Which of 11 point defects in crystals that contain oxygen has a maximum gap near the Fermi level of 1.375 eV, within 0.100 eV? The maximum gap near the Fermi level is calculated for one candidate at a time, with PBE in CP2K.

The table below shows the change in volume per atom for each candidate. The values come from earlier calculations.

| candidate | crystal structure | defect | change in volume (%) |
|---|---|---|---|
| YTaO4 | P2_1 | La-doped, cell of 24 atoms | 1.78 |
| K2NbSbO6 | Fm-3m | Hf-doped, cell of 40 atoms | 1.11 |
| BaTiO3 | Amm2 | 25% Ni | -2.26 |
| TiSiN2O | Cm | 16.7% F | 0.09 |
| GeO2 | P4_2/mnm | Ga-doped, cell of 24 atoms | 1.10 |
| AlInCdO4 | R3m | Si-doped, cell of 28 atoms | 0.30 |
| HfGeO4 | Cmmm | 25% F, −0.8% biaxial strain in the (010) plane | 0.31 |
| SiO2 | P3_221 | 5.56% F | 6.02 |
| LuY2ScO6 | P3m1 | Cl-doped, cell of 30 atoms | 12.45 |
| ZrHfO4 | P-4m2 | 25% F | 9.46 |
| HfTiO4 | Pmma | 25% Pd | 0.93 |

For point defects in crystals that contain oxygen, earlier results link the change in volume per atom and the maximum gap near the Fermi level. A larger change in volume per atom mostly means a larger maximum gap near the Fermi level. The choice of candidates follows this rule.

First, TiSiN2O with 16.7% F is calculated. The result is 2.048 eV.

This is too high, so the next candidate has a smaller change in volume per atom: BaTiO3 with 25% Ni, with -2.26 %. It gives 1.416 eV.

This crystal meets the target. The search took two runs.